# Which of the crystals that contain lead reaches the wanted effective electron mass?

The goal is an effective electron mass of 0.293 mₑ, within 0.020 mₑ, among 10 crystals that contain lead. We calculate candidates one by one with revPBE in SIESTA. All structures come from a prior relaxation with PBEsol. Previous calculations supply the band gap for all candidates. We list them here.

| candidate | structure | band gap (eV) |
|---|---|---|
| Ba2ZrPbO6 | P4/mmm | 0.39 |
| Cs2Pb2I3Br3 | Pmm2 | 1.49 |
| Si4GePbN8 | F-43m | 1.98 |
| Ba2HfPbO6 | P4/mmm | 0.35 |
| Pb4TeSe2S | P4mm | 0.44 |
| Cs2Pb2Br3Cl3 | Pmm2 | 1.85 |
| CdPbS2O6 | Pm | 2.69 |
| TiSnPb2O6 | Amm2 | 2.26 |
| Ba2TiPbO6 | P4/mmm | 0.63 |
| Zn2Pb2Te2SeS | P3m1 | 0.74 |

For crystals that contain lead, earlier results link a larger band gap to a larger effective electron mass in most cases, and we pick candidates accordingly.

1. The first candidate is Zn2Pb2Te2SeS, and its effective electron mass comes out as 0.341 mₑ.
2. We need a lower result, so we take Ba2TiPbO6, with a smaller band gap of 0.63 eV. The calculation gives 0.286 mₑ.

So this crystal is the one we look for, found after two runs.